The task was to determine the share of Co replaced by Ni that brings the lattice parameter c of Hf3Co2Si3 (Cmcm) to 12.86 Å within 0.01 Å. I used r2SCAN in the unnamed plane-wave code for this. The calculations can only be carried out at 0, 25, 50, 75 and 100 %, so the answer is limited to these settings.

A first run at 25 % gave a value of 12.75 Å. This value is too low. As one run does not show which way to go, I tried 50 % next, which gave 12.76 Å. Since the last step helped but did not go far enough, I continued to 75 %, which gave 12.79 Å. The last step went the right way but not far enough, so I went further, to 100 %. It gave 12.85 Å. As this is within the tolerance, no further runs were needed. The search took four runs in total.